### Biaxial strain in the (0001) plane as a handle on the minimum direct gap of InAlN2 (P3m1)

At which biaxial strain in the (0001) plane does the minimum direct gap of InAlN2 (P3m1) come to 2.10 eV, within 0.01 eV? Calculations with HSE06@PBE in GPAW answer this. Structures were not relaxed with the method used here but earlier, with LDA. For this exercise, the available settings are limited to -1.5, -0.75, 0, +0.75 and +1.5 %.

Starting at +0.75 %, the result is 2.17 eV. This is too high, and a single run does not show which way to go, so a second run is made at -0.75 %. It gives 2.13 eV. The last two runs, joined by a straight line, point to about -1.87 %. At -1.5 %, the nearest setting available, the result is 2.10 eV. Since this is within the tolerance, no further runs are needed. In total the search took three runs.